Target: a minimum direct gap of 1.0 eV, within 0.1 eV, among 13 crystals of three elements. Candidates are calculated one at a time with PBEsol in Quantum ESPRESSO 7.5.

Formation energy from earlier calculations, by candidate:

```
candidate,structure,formation energy (eV/atom)
Sr5Se4O,I4/mmm,-2.0934
NaCuO2,Cmc2_1,-0.9794
Cu2SiO3,Cmc2_1,-1.4911
SrAl2Te4,I422,-0.8041
Al2SbAs,F-43m,-0.2422
Y4GaN5,R-3m,-1.4859
ZrTi2O6,C2,-3.0735
Al2Se2S,Cm,-0.8732
NbTlF8,Amm2,-2.5707
Zn3Se2S,Imm2,-0.7123
Al7BN8,Cm,-1.3735
GaAgTe2,I-42d,-0.2120
GaInS3,C2/m,-0.6273
```

Among crystals of three elements, a higher formation energy mostly goes with a smaller minimum direct gap, according to earlier results. The search uses this.

First candidate: NbTlF8. Its minimum direct gap is 2.1 eV. A candidate with a higher formation energy should bring the value down. The next one is Y4GaN5, whose formation energy is -1.4859 eV/atom, and it gives 1.0 eV. This is the crystal that was sought. The search ends.